To find the pressure at which the lattice parameter c of ZrHfIn2Si2 (P-3m1) is 5.7147 Å, within 0.0050 Å, I ran a series of calculations with PBE in VASP 6.6.1. I should add that I can only run the calculations at 0, 2, 4, 6 and 8 GPa and at nothing in between.

To begin with I tried 0 GPa, which gave 5.8198 Å. The value so far was too high, and since pressure usually shortens the lattice parameters, the next setting had to lie on the side that corrects this. I chose 2 GPa, which gave 5.7901 Å. Drawing a straight line through the last two results puts the target at roughly 7.1 GPa. The closest setting I could use was 8 GPa, and there the result was 5.7130 Å. Since this lies within the tolerance, the search was complete after three runs.